Target: density of WMoN2 (P6_3/mmc) equal to 12.31 g/cm³ within 0.03 g/cm³, varying biaxial strain in the (0001) plane. Method PET-OMat-S, code UPET. There are no runs outside -1.5, -0.75, 0, +0.75 and +1.5 %, so intermediate settings cannot be checked.

Starting at -0.75 % gives 12.70 g/cm³. The value so far is too high. Since stretching a crystal usually lowers its density, the next setting to try is +0.75 %, which gives 12.43 g/cm³. Fitting a line through the last two results puts the target near +1.42 %. I ran the nearest setting, +1.5 %: 12.30 g/cm³. That is within the tolerance of the target, so the search stops here after three runs.